**The biaxial strain in the (11-20) plane at which ScFeBi2O6 (R3) reaches a given volume per atom**

The runs below search for the biaxial strain in the (11-20) plane that gives ScFeBi2O6 (R3) a volume per atom of 13.615 Å³, allowing 0.030 Å³ either way. They were done with PET-OMat-S in UPET 0.3.1. The data set contains runs for 0, +1, +2 and +3 %, and for no other settings.

Starting at +2 %, the calculation gives 13.808 Å³. The value so far is too high. Since stretching a crystal usually gives it more volume, the next run uses +1 %, which gives 13.635 Å³. This meets the target of 13.615 Å³ within the tolerance. The search took two runs in total.